For GaGeBiSe4 (I-4m2), the goal is a density of 6.63 g/cm³ within 0.02 g/cm³, and the pressure that gives it is sought through SevenNet-l3i5 calculations in SevenNet 0.13.0. Runs are possible at 0, 1, 2, 3 and 4 GPa only, so the answer has to be one of these settings.

Starting at 3 GPa, the calculation gives 6.53 g/cm³. The value so far is too low. Since pressure raises the density, the next setting is 4 GPa, which gives 6.63 g/cm³. That result lies close enough to 6.63 g/cm³, so no further run is needed.